Reaching a target minimum direct gap for ZnS (zinc blende) by varying the thickness of a film with (110) faces

At which thickness of a film with (110) faces does the minimum direct gap of ZnS (zinc blende) reach 3.686 eV, within 0.020 eV? We answer this with HSE06@PBE calculations in GPAW 26.7.0. Before these calculations, all structures were relaxed with PBEsol. Runs can be carried out at 3.8, 7.6, 11.4 and 15.1 Å but not in between or beyond these settings.

A first calculation at 11.4 Å yields 3.592 eV. This is too low, and a single run does not show which way to go, so a second run follows at 7.6 Å. It gives 3.679 eV. That is within the tolerance, so the search stops here.